Screening films that contain nitrogen for a chosen value of the ionisation energy

Calculations with PBEsol in Quantum ESPRESSO are used, one candidate at a time, to find which of 13 films that contain nitrogen has an ionisation energy of 5.0 eV to within 0.1 eV. Earlier calculations give the mean nearest-neighbour distance of each candidate, as listed below.

```
candidate       crystal structure    film  mean nearest-neighbour distance (Å)
Sc3Al2N5(001)                Immm  15.2 Å                               2.0696
ZnGeN2(11-20)                 R3m   9.5 Å                               1.8475
MgGeN2(100)                Pna2_1  13.7 Å                               1.8766
Sc3In2N5(010)                Immm   6.9 Å                               2.2290
InN(11-20)               wurtzite   5.3 Å                               2.0867
Li4NCl(11-20)                R-3m   7.2 Å                               2.0050
MgSiN2(11-20)                 R3m   9.2 Å                               1.7694
Sc4AlN5(110)                 I4/m  19.6 Å                               2.1190
ScAlN2(11-20)                P3m1  10.0 Å                               1.9040
AlGa5N6(10-10)               P31m   4.8 Å                               1.8621
Na2LiN3O6(010)               Imm2   5.1 Å                               1.5270
YSc2N3(010)                  Immm   9.3 Å                               2.2144
YScN2(010)                   C2/m   6.6 Å                               2.1163
```

Earlier results for films that contain nitrogen show that those with a larger mean nearest-neighbour distance mostly have a lower ionisation energy. This guides the choice among the candidates.

With Sc4AlN5(110) as the first candidate, the result is 3.5 eV.

Next comes MgSiN2(11-20), chosen for its smaller mean nearest-neighbour distance of 1.7694 Å because the last result was too low, and it yields 4.7 eV.

With the value too low, Na2LiN3O6(010) follows, having a smaller mean nearest-neighbour distance of 1.5270 Å. It gives 5.0 eV.

Here the tolerance is met, and this crystal is the one that was looked for.